The question is: what biaxial strain in the (001) plane brings the in-plane stress of NaAgO (half-Heusler) to −3.1 GPa, to within 0.3 GPa? The calculations use PBEsol in SIESTA 5.4.2. For this question, the set of allowed settings is fixed: -2, -1, +1 and +2 %.

The first run, at −1 %, gives −1.6 GPa.

At this point the result is too high. It is known that more stretching needs more tensile stress. Applying this, the next setting is −2 %, and the run gives −3.3 GPa. This is within the tolerance, so the search ends.